Choosing the pressure that gives BaSrTi2O6 (Pm) a target density

We search for the pressure that gives BaSrTi2O6 (Pm) a density of 5.75 g/cm³ within 0.01 g/cm³. The density is calculated with PBEsol in Quantum ESPRESSO 7.5. Only the settings 0, 1.5, 3 and 6 GPa are available for calculation.

Run 1 is at 0 GPa and gives 5.63 g/cm³. The last result was too low. The relevant physical fact is that pressure raises the density. Accordingly, 1.5 GPa was chosen next. This run gave 5.69 g/cm³. Drawing a straight line through the last two runs gives about 3.0 GPa. At 3 GPa, the nearest available setting, the result is 5.75 g/cm³. The target is met within the tolerance. The search ends with this run.